The aim is to establish the strain along [010] under uniaxial stress for which the volume per atom of Zr3HfSe6S2 (Pm) lies within 0.050 Å³ of 24.154 Å³. To this end, runs at several settings were made with PBE+D3(BJ) in VASP 6.6.1. Calculations can be performed only at the following settings: -3, -1.5, 0, +1.5 and +3 %.

The first run, at 0 %, gives 23.732 Å³. At this stage the result is too low. It is known that stretching a crystal usually gives it more volume, and the search therefore moves to +3 %, where the value is 24.177 Å³. It agrees with the target of 24.154 Å³ within the tolerance, which concludes the search.